The search described below seeks the biaxial strain in the (001) plane at which SnPbTeSe (P4/mmm) has an in-plane stress of -2.249 GPa, within 0.400 GPa, with every run done with PBEsol in VASP. Runs are available at -3, -1.5, +1.5 and +3 % and at no other settings, which means the setting in question can only be one of these.

The initial run is made at -3 % and gives -5.074 GPa. It is known that more stretching needs more tensile stress. With the current value too low, this pointed the search toward +1.5 %, and the run there gave 1.866 GPa. A linear estimate from the last two results places the target near -1.2 %. The closest setting available is -1.5 %, where the value is -2.287 GPa. This satisfies the tolerance, and the search is complete.